Selecting from crystals of space group F-43m by density of states near the Fermi level

Using FLEUR with PBEsol+SOC, candidates from 8 crystals of space group F-43m are calculated one by one until one has a density of states near the Fermi level of 0.254 states/eV per atom within 0.010 states/eV per atom. Structures used here were relaxed beforehand with PBEsol. Already known for every candidate is its mean atomic mass, given here.

| candidate | mean atomic mass (u) |
|---|---|
| LuYCuOs | 129.41 |
| LuYZnOs | 129.87 |
| LuYAuOs | 162.77 |
| LiAlPtSn | 86.93 |
| LiAgPtSn | 107.15 |
| LuYAgOs | 140.49 |
| LiMgPtSn | 86.26 |
| LuYMgOs | 119.60 |

For crystals of space group F-43m, a higher mean atomic mass has mostly gone with a higher density of states near the Fermi level in earlier results. The choice is guided by that.

Starting with LuYAgOs gives 0.530 states/eV per atom. Above target, so the search moves to a lower mean atomic mass: LiAlPtSn at 86.93 u gives 0.248 states/eV per atom. With a result matching 0.254 states/eV per atom, this crystal is the one looked for. It took two runs.